This search aimed to find, among 10 crystals that contain magnesium, one whose maximum zone-centre phonon frequency without LO shift came within 30 cm⁻¹ of 201 cm⁻¹. Each candidate was calculated in turn with PBEsol using VASP 6.6.1. Values of the mean nearest-neighbour distance for all candidates came from earlier calculations and are shown below.

| candidate | structure | mean nearest-neighbour distance (Å) |
|---|---|---|
| MgCrO2 | P4/mmm | 1.9956 |
| Cs2MgS2O6 | R-3m | 1.8723 |
| MgCd3Se2S2 | R3m | 2.5472 |
| Li2MgPb | P6_3/mmc | 2.8329 |
| MgZn2Te3 | P-3m1 | 2.8565 |
| Mg2Pd | antifluorite | 2.7060 |
| MgTiSb2S6 | R3 | 2.4760 |
| Mg2Cd2HgS5 | R3m | 2.4854 |
| Mg3HgSeS3 | P3m1 | 2.4785 |
| BaMgFeH6 | F-43m | 1.8094 |

Among crystals that contain magnesium, earlier results had shown that a larger mean nearest-neighbour distance was mostly accompanied by a lower maximum zone-centre phonon frequency without LO shift. I used this to choose the next candidate.

The first candidate was MgTiSb2S6, whose maximum zone-centre phonon frequency without LO shift came out as 339 cm⁻¹.

As the result lay above the target, Mg2Cd2HgS5 was taken next for its larger mean nearest-neighbour distance of 2.4854 Å, and it gave 367 cm⁻¹.

The result for Mg2Cd2HgS5 moved away from the target, against the rule of thumb, which showed that the mean nearest-neighbour distance was not all that mattered. The search was continued. Since the result was too high, the next candidate was chosen with a larger mean nearest-neighbour distance. This was Mg2Pd (2.7060 Å), which gave 261 cm⁻¹.

From the last two results, a straight line suggested a mean nearest-neighbour distance of about 2.8309 Å. Among those left, Li2MgPb was nearest at 2.8329 Å, and its result was 352 cm⁻¹.

Against the rule of thumb, the result for Li2MgPb lay further from the target than before. The mean nearest-neighbour distance therefore did not account for everything, and the search proceeded. To bring the value down, the search moved to a larger mean nearest-neighbour distance: MgZn2Te3, with 2.8565 Å, gave 214 cm⁻¹.

The search therefore ended with this crystal, which came within the tolerance of the target.